Goal: the biaxial strain in the (001) plane at which the minimum direct gap of Ba2TiSnO6 (P4/mmm) reaches 2.888 eV, within 0.010 eV. Calculations use PBEsol in GPAW 26.7.0. Calculations can be done for 0, +0.8, +1.6 and +2.4 % and for no other settings.

The search starts at 0 %, which gives 2.914 eV. Run one was at an extreme setting. The value was above the target. Only one direction is left to search. +0.8 % was tried next. Result: 2.886 eV. This lies within the tolerance. The search ends. Exactly 2.888 eV corresponds to about +0.743 %, interpolated between runs.